Among 16 crystals of space group Pm-3m, one is sought with a bulk modulus of 281.9 GPa, within 8.0 GPa. Since each bulk modulus must be calculated with r2SCAN in VASP, the candidates are taken one by one. For each candidate, the volume per atom has already been calculated. These values are collected in the following table.

| candidate | volume per atom (Å³) |
|---|---|
| Y3TlP4 | 23.2 |
| KB6 | 10.7 |
| Sn3PbSe4 | 27.8 |
| TiAl3N4 | 8.7 |
| Ni3PtSi8 | 13.8 |
| CdSn3S4 | 23.3 |
| Ca3SnSe4 | 26.5 |
| Sc3InN | 17.8 |
| Y3InP4 | 22.7 |
| TiGa3N4 | 9.7 |
| Ca3SnO | 22.5 |
| Sr3SnO | 27.4 |
| Hf3VC4 | 11.7 |
| Ca4SeS3 | 23.9 |
| K4I3Cl | 41.8 |
| Zr3VC4 | 12.1 |

The choice is guided by earlier results for crystals of space group Pm-3m, which show that those with a larger volume per atom mostly have a lower bulk modulus.

Starting with Hf3VC4, the bulk modulus is found to be 258.8 GPa.

The value is below the target, which points to a smaller volume per atom. Accordingly, TiGa3N4 (volume per atom 9.7 Å³) is calculated and gives 230.4 GPa.

The calculation for TiGa3N4 does not follow the rule of thumb, since it moved away from the target. The volume per atom alone is therefore not decisive, and the search continues. Since the value lies below the target, TiAl3N4 follows, with its smaller volume per atom of 8.7 Å³. It yields 276.4 GPa.

The result falls within the tolerance, and the search among the crystals stops here after three runs.